Out of 14 crystals that contain fluorine, which one comes to a band gap of 2.45 eV, within 0.30 eV? We check the candidates one after another with r2SCAN in VASP.

The formation energy of every candidate is known from previous calculations. Here they are:

| candidate | structure | formation energy (eV/atom) |
|---|---|---|
| ZnCd2Br4F2 | Pmmm | -1.4300 |
| CaF2 | fluorite | -4.2612 |
| NaMoO3F | P2_1/m | -2.4307 |
| Ag5Br4F | I4/mmm | -0.6106 |
| Y3AlF12 | Im-3m | -4.2161 |
| LiCu2F4 | spinel | -1.9761 |
| Cu5Cl4F | I4/mmm | -0.5187 |
| ScAlTl2F8 | I4/mmm | -3.3829 |
| RbNaF2 | P4/mmm | -2.7621 |
| CuSbF4 | R-3m | -1.8341 |
| BaGeF6 | R-3m | -3.3777 |
| TaClF3 | cubic perovskite | -2.3590 |
| KCoF3 | P4/mmm | -2.5565 |
| Ag5Cl4F | I4/mmm | -0.6864 |

Past results for crystals that contain fluorine point the way, since a higher formation energy in these crystals has mostly come with a smaller band gap.

First up is RbNaF2, and its band gap is 5.53 eV.

The result is above the target, so we turn to a crystal with a higher formation energy, namely ZnCd2Br4F2 (-1.4300 eV/atom), which gives 2.36 eV.

With this result, the search is over: this is the crystal we wanted, found after two runs.